**Finding the strain along [100] under uniaxial stress that gives SrCuSO (Pm) the wanted volume per atom**

Task: find the strain along [100] under uniaxial stress at which the volume per atom of SrCuSO (Pm) reaches 16.579 Å³, within 0.006 Å³. We answer this with LDA calculations in the unnamed code. The available settings are -3, -2, -1 and 0 %. No other values can be used.

The first run is at −1 %. It gives 16.663 Å³. The current value is too high. Because stretching a crystal usually gives it more volume, the next setting is −3 %. This run gives 16.581 Å³. That meets the target of 16.579 Å³. No more runs are needed.